The task is to find, among 11 crystals of space group Pc that contain oxygen, one whose minimum direct gap equals 3.3 eV to within 0.1 eV. Candidates are calculated one after another with PBEsol, using Quantum ESPRESSO.

Previous calculations have established the formation energy of all the candidates, which are summarised in the table below.

```
candidate,formation energy (eV/atom)
NaLiI2O6,-1.0162
Li2BeSiO4,-2.6984
Li2AlGaO4,-2.4231
ZrGeO4,-2.6163
Na2BeSiO4,-2.5163
NaAgI2O6,-0.6588
SnSiO4,-2.1121
BeAg2SiO4,-1.7719
ZrTiO4,-3.3360
Cs2ZnCdO3,-1.2005
NaCuI2O6,-0.6744
```

The choice of candidates is guided by a trend seen in earlier results for crystals of space group Pc that contain oxygen, in which a higher formation energy is mostly accompanied by a smaller minimum direct gap.

The search starts with Li2AlGaO4, which gives 4.1 eV. Since the value is too high, the next candidate should have a higher formation energy. SnSiO4, with -2.1121 eV/atom, gives 3.3 eV. That matches the target of 3.3 eV, so this crystal is the one being looked for.